## Which biaxial strain in the (110) plane gives KNaNbSbO6 (F-43m) the density we want?

Calculations with PBE, run in VASP, are used here to find the biaxial strain in the (110) plane that brings the density of KNaNbSbO6 (F-43m) to 4.77 g/cm³ within 0.01 g/cm³. Here the choice is restricted: a run can be set up at -1.5, 0, +1.5 and +3 %, but nowhere else.

Starting at 0 %, the calculation gives 4.87 g/cm³. It is well established that stretching a crystal usually lowers its density. Given that the current value is too high, +3 % is the natural next choice, and it yields 4.67 g/cm³.

By a linear estimate from the last two runs, the target lies near +1.5 %. The run at +1.5 %, the nearest setting available, gives 4.77 g/cm³. That is within the tolerance, so the search ends after three runs.